At which biaxial strain in the (0001) plane does Zn2SiSnO6 (R3) reach a minimum direct gap of 2.24 eV, within 0.03 eV? Runs with PBE+SOC in SIESTA answer this. All structures were relaxed with PBEsol before these calculations. Runs are possible only at -1.2, 0, +1.2 and +2.4 %.

At 0 % the result is 2.59 eV. Above target. One run does not show which way to go, so -1.2 % is tried next: 2.75 eV. Drawing a line through the last two results gives about +2.6 %. At +2.4 % the result is 2.22 eV. The target is met within tolerance after three runs. No further runs.